Memo: share of Cl replaced by Br needed to reach a target band gap for Cs2CdPbCl6 (P4/mmm)

This memo reports a search for the share of Cl replaced by Br at which Cs2CdPbCl6 (P4/mmm) has a band gap of 1.967 eV, to within 0.030 eV. All runs use PBE in GPAW. Only the following settings can be checked: 0, 33.3, 50, 83.3 and 100 %.

First, at 33.3 %: 1.828 eV. That is too low, and one run does not show which way to go. A second run at 50 % gives 1.652 eV.

Wrong direction. Moving to 0 %, on the other side, gives 1.965 eV. Since this is within tolerance, the search ends after three runs.

All runs described above are listed below in the order they were made.

```json
[
  {"share replaced (%)": 33.3, "band gap (eV)": 1.828},
  {"share replaced (%)": 50, "band gap (eV)": 1.652},
  {"share replaced (%)": 0, "band gap (eV)": 1.965}
]
```